At which biaxial strain in the (11-20) plane does Zr2HfV2N5 (R-3m) reach a mean nearest-neighbour distance of 2.172 Å, within 0.001 Å? PBEsol calculations in VASP answer this. The calculations can be run at 0, +1.5, +3 and +4.5 % and at no other setting.

A first run at 0 % yields 2.157 Å.

Because stretching a crystal usually moves its atoms apart, a value that is too low calls for +3 %. Result: 2.166 Å.

A linear estimate puts the target at about +5.0 %, so +4.5 % is next and gives 2.172 Å.

The result is close enough to 2.172 Å, so the search is complete after three runs.